**Finding the biaxial strain in the (001) plane that gives MgTi2O5 (Cmcm) a chosen volume per atom**

The question here is at which biaxial strain in the (001) plane the volume per atom of MgTi2O5 (Cmcm) reaches 12.100 Å³, within 0.020 Å³. I answered it with PBE calculations in VASP 6.6.1. Results can be computed for 0, +1, +2 and +3 %, but not for any other setting.

The search begins at 0 %. Here the result is 11.648 Å³.

So far the result is too low. Since stretching a crystal usually gives it more volume, the next setting should be +2 %. The run with +2 % gives 11.945 Å³.

I drew a straight line through the last two results. It meets the target at about +3.0 %. The nearest setting is +3 %, which gives 12.102 Å³.

The target of 12.100 Å³ is met within the tolerance. The search took three runs.

All runs are collected in the following table. They appear in the order in which they were done.

```
strain (%)  volume per atom (Å³)
0                         11.648
2                         11.945
3                         12.102
```